This entry seeks the pressure at which CaMn2Sb2 (P-3m1) has a minimum direct gap of 1.09 eV. A deviation of 0.01 eV is accepted. The runs use r2SCAN in the unnamed plane-wave code. Only the settings 0, 2, 4 and 6 GPa are available for runs.

Starting at 0 GPa gives a value of 1.20 eV. The first setting tried was the outermost one available. The value it produced was too high. Only one direction is left open. The next run uses 2 GPa and returns 1.12 eV. The last step fell short. Going on to 4 GPa gives 1.05 eV. Between 2 GPa and 4 GPa there is no further setting. Their results enclose the target of 1.09 eV. Each misses the tolerance. The best available result is 1.12 eV, from 2 GPa. Interpolating linearly gives about 2.9 GPa for the target.